The question is which of 9 nitrogen vacancies has a defect formation energy equal to 4.5 eV to within 0.1 eV. Candidates are calculated one after another with PBE+D3(BJ), using VASP. The candidates and their maximum shift of a host atom, as obtained in earlier calculations:

<table>
<tr><th>candidate</th><th>crystal structure</th><th>defect</th><th>max. shift of a host atom (Å)</th></tr>
<tr><td>AlB5P3N3</td><td>Cm</td><td>N vacancy (site 2 of 3), cell of 35 atoms</td><td>0.67</td></tr>
<tr><td>TiIN</td><td>Pmmn</td><td>N vacancy, cell of 23 atoms</td><td>0.37</td></tr>
<tr><td>AlBPN</td><td>R3m</td><td>N vacancy, cell of 27 atoms</td><td>0.08</td></tr>
<tr><td>ZrBrN</td><td>Pmmn</td><td>N vacancy, cell of 23 atoms</td><td>0.12</td></tr>
<tr><td>HfNCl</td><td>Pmmn</td><td>N vacancy, cell of 23 atoms</td><td>0.10</td></tr>
<tr><td>HfTiN2Cl2</td><td>Pmm2</td><td>N vacancy (site 1 of 2), cell of 23 atoms</td><td>0.16</td></tr>
<tr><td>Sc3Se3N</td><td>P-62m</td><td>N vacancy, cell of 27 atoms</td><td>0.22</td></tr>
<tr><td>ZrIN</td><td>R-3m</td><td>N vacancy, cell of 23 atoms</td><td>0.08</td></tr>
<tr><td>ZrNCl</td><td>R-3m</td><td>N vacancy, cell of 23 atoms</td><td>0.11</td></tr>
</table>

Earlier results for nitrogen vacancies show that those with a larger maximum shift of a host atom mostly have a lower defect formation energy. This guides the choice of candidates.

For the N vacancy in ZrNCl, the first crystal calculated, the defect formation energy comes out as 3.2 eV. Below target. Selecting a smaller maximum shift of a host atom: the N vacancy in AlBPN, maximum shift of a host atom 0.08 Å, result 5.0 eV. Above target. Selecting a larger maximum shift of a host atom: the N vacancy in HfNCl, maximum shift of a host atom 0.10 Å, result 4.5 eV. The N vacancy in HfNCl meets the target with 4.5 eV. The search required three runs.